MgGeTe3 (Pm): adjusting share of Mg replaced by Zn to reach a chosen volume per atom

This section searches for the share of Mg replaced by Zn that brings the volume per atom of MgGeTe3 (Pm) to 27.600 Å³, within 0.060 Å³. All runs use PET-OMAD-S in UPET. We can only run the calculations at 0, 25, 50, 75 and 100 %.

The first run, at 75 %, gives 28.011 Å³.

We are above the target but cannot yet tell which way to go, so we run at 100 % as well. This gives 27.611 Å³.

The search stops here, with two runs in total, because this value matches 27.600 Å³ closely enough.